**Selection of a crystal with a target Debye temperature from crystals of four elements**

The aim is to identify which of 8 crystals of four elements has a Debye temperature of 226.60 K within 9.00 K. Candidates are calculated one after another with MACE-MPA-0 in MACE.

The following table lists the mean nearest-neighbour distance of every candidate, as known from earlier calculations.

| candidate | mean nearest-neighbour distance (Å) |
|---|---|
| MgZn2CdO4 (Cm) | 2.0178 |
| LuGa2InO6 (P-3m1) | 2.0082 |
| NaSr2BrO6 (Fm-3m) | 2.0500 |
| Ba2LaRuO6 (R-3) | 2.1900 |
| MgHgPb2As4 (I-4) | 2.6767 |
| SrCaC2O6 (R-3) | 1.5318 |
| NbAlCO (P3m1) | 1.9699 |
| Al3InSbAs3 (R3m) | 2.5395 |

Earlier results for crystals of four elements show that those with a larger mean nearest-neighbour distance mostly have a lower Debye temperature. This is used to guide the choice of candidates.

The search starts with MgZn2CdO4, which gives 344.95 K. This result is above the target, so a crystal with a larger mean nearest-neighbour distance is taken next: Al3InSbAs3, whose mean nearest-neighbour distance is 2.5395 Å. It gives 269.35 K. A larger mean nearest-neighbour distance is sought in the next candidate because the last result lies above the target. This leads to MgHgPb2As4, with 2.6767 Å, which gives 129.27 K. The search was ended at this stage. According to the guiding rule and the values computed so far, a mean nearest-neighbour distance between 2.5395 Å and 2.6767 Å would be required. None of the untried candidates has a mean nearest-neighbour distance in that range. The closest value, 269.35 K, was obtained for Al3InSbAs3.